# Dependence of the volume per atom of KNaFeF4 (I4mm) on strain along [001] under uniaxial stress

This section determines the strain along [001] under uniaxial stress at which the volume per atom of KNaFeF4 (I4mm) reaches 14.680 Å³, within 0.010 Å³. The question is answered by calculations with PBEsol in the unnamed code. For this purpose, computations are limited to the values -2, -1, 0, +1 and +2 %.

The first run, at 0 %, gives 14.747 Å³.

The result so far is too high. The relation that stretching a crystal usually gives it more volume determines the side on which the search continues, and the calculation at −2 % yields 14.624 Å³.

The last two runs, joined by a straight line, indicate the target at roughly −1.1 %. The closest setting that can be used is −1 %, where the result is 14.685 Å³.

The value falls within the accepted tolerance, which brings the search to an end after three runs.